The search looks among 14 crystals of three elements for one with a density of 6.19 g/cm³, within 0.30 g/cm³. Each candidate is calculated in turn with WC in Quantum ESPRESSO. The mean atomic mass is already available for each candidate. It is shown in the table.

```
candidate	mean atomic mass (u)
AlInAu6 (P4/mmm)	165.5
AlCo2Ag (P-6m2)	63.2
Al2InSb3 (P3m1)	89.0
Sr4SeO3 (Pm-3m)	59.7
HfCoBi (half-Heusler)	148.8
HgCdSe2 (P3m1)	117.7
ScInN2 (P4/mmm)	46.9
MgHgSe2 (P3m1)	95.7
Al2CuRh (Heusler)	55.1
ZrWSi (P3m1)	101.0
CaBe2Sb2 (P-3m1)	60.3
SrRuO3 (cubic perovskite)	47.3
MgScAg2 (Heusler)	71.3
TiCrC (R3m)	37.3
```

For crystals of three elements, earlier results link a higher mean atomic mass with a higher density in most cases. The choice of the next candidate followed this rule.

ZrWSi is calculated first. Its density comes out as 9.39 g/cm³.

The result is above the target. So the next candidate has a lower mean atomic mass: CaBe2Sb2, at 60.3 u. It gives 4.64 g/cm³.

By a linear estimate, the target lies at a mean atomic mass of about 73.6 u. The nearest candidate left is MgScAg2 (71.3 u). It gives 6.40 g/cm³.

This is the crystal that was looked for. No further crystals were checked.